Selecting from crystals of space group P6/mmm by maximum zone-centre phonon frequency without LO shift

We seek, among 11 crystals of space group P6/mmm, one with a maximum zone-centre phonon frequency without LO shift of 202 cm⁻¹ (tolerance 30 cm⁻¹). Candidates are calculated one by one with MACE-MPA-0 in MACE 0.3.16. We begin with the volume per atom of each candidate, known from earlier calculations.

| candidate | volume per atom (Å³) |
|---|---|
| GaRh3Ge2 | 16.84 |
| HfCo6Si6 | 12.00 |
| HfTiB4 | 9.34 |
| MnB2 | 7.14 |
| ZrNi6Si6 | 12.23 |
| LaYRu6Sn4 | 19.76 |
| TlBi2 | 32.27 |
| GaIr3Ge2 | 17.12 |
| BaPb5 | 33.88 |
| GaCo3Ge2 | 13.93 |
| SrEuAl6Ru4 | 18.18 |

For crystals of space group P6/mmm, earlier results show the maximum zone-centre phonon frequency without LO shift is mostly lower where the volume per atom is larger. That points the way.

We begin with HfCo6Si6, which gives 436 cm⁻¹.

Since the value exceeds the target, we choose a larger volume per atom: LaYRu6Sn4 (19.76 Å³), which gives 255 cm⁻¹.

Too high, so TlBi2 is tried next, with its larger volume per atom of 32.27 Å³. Result: 68 cm⁻¹.

Hence the search for the target of 202 cm⁻¹ ends after three runs with no match. Both the guiding rule and the results obtained call for a volume per atom between 19.76 Å³ and 32.27 Å³, and none of the candidates still untried meets this. The nearest was LaYRu6Sn4's value of 255 cm⁻¹.